## Using biaxial strain in the (0001) plane to adjust the density of Na3Sb (P6_3/mmc)

Calculations with PBE in SIESTA 5.4.2 are used to answer one question: at which biaxial strain in the (0001) plane does Na3Sb (P6_3/mmc) reach a density of 2.613 g/cm³, within 0.006 g/cm³? The available settings are limited to -0.8, 0, +0.8 and +1.6 %. Other settings cannot be computed.

Our first run is at 0 %. It yields 2.651 g/cm³. Here the result is too high. Since stretching a crystal usually lowers its density, we can tell where to look rather than guess. The next run uses +0.8 %, and it yields 2.613 g/cm³. This meets the target of 2.613 g/cm³ within the tolerance. The search took two runs.